The band gap of ZrPbSeO2 (P4/mmm) as a function of pressure

We seek the pressure for which the calculated band gap of ZrPbSeO2 (P4/mmm) equals 0.793 eV within 0.005 eV. All runs use PBEsol in VASP 6.6.1. The admissible settings are 0, 2.5, 5 and 7.5 GPa, and no values between them are computed.

A first calculation at 0 GPa gives 0.903 eV. An extreme setting was used first, and the value it produced is above the target. Because no setting lies further out, the search proceeds inward to 5 GPa, which gives 0.829 eV. A straight line through the last two points puts the target near 7.4 GPa. We run at 7.5 GPa, the nearest available setting, and obtain 0.794 eV. This meets the target of 0.793 eV within the tolerance. The search is complete.

The table that follows summarizes every run above, ordered as performed.

```
pressure (GPa),band gap (eV)
0,0.903
5,0.829
7.5,0.794
```